The task here is to pick out, from 10 films that contain bismuth, one with a minimum direct gap of 2.87 eV to within 0.07 eV. The minimum direct gap is calculated one crystal after another, using PBEsol in GPAW 26.7.0.

For each candidate, the mean nearest-neighbour distance from earlier calculations is as follows.

```
candidate,crystal structure,film,mean nearest-neighbour distance (Å)
CdBiS2Cl(001),Pnma,6.3 Å,2.59
Ga2BiSb(110),–,"9 Å, Sb at the surface",2.68
BiVO4(001),I4_1/a,11.6 Å,1.82
BiSbTe2Se(010),Cm,6.4 Å,2.76
CuBiS2(010),Pnma,5.8 Å,2.31
AgBiSCl2(100),Cmcm,4.0 Å,2.51
Ga2BiAs(11-20),R3m,4.2 Å,2.50
Bi2TeO2(101),I4/mmm,7.6 Å,2.35
Bi2SeO2(101),I4/mmm,11.1 Å,2.35
BiAsO4(001),I4_1/a,5.8 Å,1.83
```

Past results on films that contain bismuth point one way. A larger mean nearest-neighbour distance usually comes with a smaller minimum direct gap, and that helps decide what to try.

Candidate 1 is Ga2BiAs(11-20), with a minimum direct gap of 1.33 eV. Too low. Going to a smaller mean nearest-neighbour distance, I picked BiAsO4(001) (1.83 Å), which gives 2.86 eV. This result fits, so this crystal is the answer and the search ends.